## Matching a target minimum direct gap within a set of crystals that contain nitrogen

Using LDA in CP2K 2026.2, we work through 14 crystals that contain nitrogen, one at a time, in search of a minimum direct gap of 0.430 eV within 0.060 eV. Earlier calculations give the volume per atom of each candidate, as the following table lists.

| candidate | volume per atom (Å³) |
|---|---|
| YScAl2N4 (R-3m) | 10.23 |
| Al2NCl (Pmn2_1) | 16.13 |
| B8AsN7 (Fmm2) | 9.74 |
| BN (zinc blende) | 5.75 |
| Sc3AlInN5 (R3m) | 10.64 |
| ZnSnN2 (R-3m) | 10.89 |
| Ca3PN (Pm-3m) | 19.93 |
| Bi4NClO4 (C2/m) | 17.29 |
| Ga2B2AsN3 (Pmm2) | 13.48 |
| Al6PN5 (P-6m2) | 16.28 |
| Ga5InN6 (Cm) | 11.85 |
| YScGa2N4 (Cm) | 11.16 |
| Al3In2BN6 (Cm) | 10.91 |
| InAlN2 (I-42d) | 12.44 |

Earlier results establish a rule that holds for crystals that contain nitrogen: as the volume per atom rises, the minimum direct gap mostly falls. This rule steers the search.

The first candidate is Ga5InN6, and its minimum direct gap comes out as 1.329 eV.

The value exceeds the target, so we move to Ga2B2AsN3, whose volume per atom of 13.48 Å³ is larger. It gives 1.417 eV.

The rule of thumb fails for Ga2B2AsN3, whose result moves away from the target. Other factors besides the volume per atom play a part. We continue with Al2NCl, whose volume per atom is larger at 16.13 Å³, because the last result is too high. This yields 0.819 eV.

A linear estimate from the last two results places the target near a volume per atom of 17.85 Å³. The nearest remaining candidate is Bi4NClO4 (17.29 Å³), which yields 0.450 eV.

The result matches the target within the tolerance, which identifies this crystal as the one sought.